We look for the biaxial strain in the (0001) plane at which Li2ZrTeO6 (R3) has a static permittivity of 20.69, within 0.20, using PBE in VASP. Keep in mind that runs can be done only at -1.6, -0.8, 0, +0.8 and +1.6 %.

We start at 0 % and obtain 22.70.

This is too high, and one run does not tell us which way to go. A second run at -1.6 % gives 20.78. That is close enough to the target of 20.69, and the search stops.